I searched for the strain along [1-100] under uniaxial stress that gave Li2TaNbO6 (R3) a density of 6.003 g/cm³ within 0.004 g/cm³, calculating each setting with PBEsol in VASP 6.6.1. Runs were possible at 0, +0.8, +1.6 and +2.4 % and at no other settings.

The first run, at 0 %, gave 6.062 g/cm³.

The result so far was too high, and stretching a crystal usually lowers its density. That pointed to +0.8 % as the next setting, which gave 6.033 g/cm³.

A linear estimate from the previous two points gave about +1.63 %. I ran the nearest available setting, +1.6 %, which gave 6.006 g/cm³.

Since that was close enough to 6.003 g/cm³, no further runs were needed.